The task is to find the biaxial strain in the (001) plane at which the density of YSe (rock salt) reaches 5.71 g/cm³, within 0.02 g/cm³. Calculations with r2SCAN in VASP answer it. Only -2.4, -1.2, 0, +1.2 and +2.4 % can be used. Other settings are not available for runs.

A first calculation at +2.4 % gives 5.60 g/cm³. The value so far is too low. It is known that stretching a crystal usually lowers its density. The next setting is therefore +1.2 %. It gives 5.72 g/cm³. That is close enough to 5.71 g/cm³. No further runs are needed. Exactly 5.71 g/cm³ would lie at about +1.30 %. This follows from interpolation between the runs.